# Dependence of the density of TiCd2SnO6 (R3) on biaxial strain in the (0001) plane

Calculations with PET-MAD-S 1.6, carried out in UPET 0.3.1, are used to find the biaxial strain in the (0001) plane that brings the density of TiCd2SnO6 (R3) to 6.42 g/cm³, within 0.01 g/cm³. Of all possible settings, only -1.6, -0.8, 0, +0.8 and +1.6 % are covered by calculations.

A first calculation at 0 % returns 6.52 g/cm³. At this point the value is too high. From physics, stretching a crystal usually lowers its density, so +0.8 % comes next, with a result of 6.47 g/cm³. The last two runs, joined by a straight line, point to roughly +1.60 %. +1.6 % is the closest setting available and yields 6.42 g/cm³. The search is complete after three runs, since the result lies within the tolerance.